Searching films that contain platinum for a target maximum atomic spin moment

The target is a maximum atomic spin moment of 0.89 μB, within 0.08 μB. The candidates are 9 films that contain platinum. Each is calculated in turn with PBEsol in Quantum ESPRESSO 7.5.

The table gives the density of states near the Fermi level for each candidate. These values come from earlier calculations.

| candidate | crystal structure | film | DOS within 0.2 eV of the Fermi level (states/eV per atom) |
|---|---|---|---|
| CoPt(001) | – | 9 Å, Pt at the surface | 1.221 |
| Ni4AuPt(110) | – | 8 Å, Au at the surface | 1.596 |
| NiPtRh(0001) | – | 13 Å, Rh at the surface | 1.395 |
| Co5Pt(001) | P2/m | 6.1 Å | 1.410 |
| Co3PdPt2O6(010) | C2/m | 12.7 Å | 0.376 |
| Fe3Pt(111) | Cu3Au type | 4.2 Å | 1.235 |
| Al4CoPtRu2(110) | P4/mmm | 4.2 Å | 1.065 |
| FePt(11-20) | R-3m | 9.4 Å | 0.885 |
| Fe2NiPt(110) | Pmmm | 6.3 Å | 0.855 |

For films that contain platinum, densities of states near the Fermi level and maximum atomic spin moments mostly move in opposite directions in earlier results. So a higher density of states near the Fermi level points to a smaller maximum atomic spin moment. The choice follows this rule.

1. The first candidate is Fe2NiPt(110). Its maximum atomic spin moment comes out as 2.88 μB.
2. Too high. The next candidate needs a higher density of states near the Fermi level. We take Ni4AuPt(110), at 1.596 states/eV per atom. The result is 0.74 μB.
3. Draw a straight line through the last two points. It meets the target near a density of states near the Fermi level of 1.544 states/eV per atom. Co5Pt(001) is closest, at 1.410 states/eV per atom, and yields 1.91 μB.

The search ends without a match. The results so far and the search rule place the wanted crystal at a density of states near the Fermi level between 1.410 states/eV per atom and 1.596 states/eV per atom. None of the untried candidates lies in that range. The closest result is that of Ni4AuPt(110), at 0.74 μB.